Suppose we want the density of BaSr2Cl6 (P-6) to be 3.58 g/cm³, within 0.01 g/cm³. At which biaxial strain in the (0001) plane does this happen? We find out through calculations with PET-OMat-S, run in UPET 0.3.1. Only -4.5, -3, -1.5 and 0 % are available as settings for the runs, and any answer must be chosen from among them.

The first run is made at 0 % and gives a value of 3.53 g/cm³.

Since the result so far is too low and since stretching a crystal usually lowers its density, the sensible next step is -1.5 %. Running it gives 3.58 g/cm³.

This is close enough to 3.58 g/cm³ to count as a match, so no further runs are needed. In total we made two runs.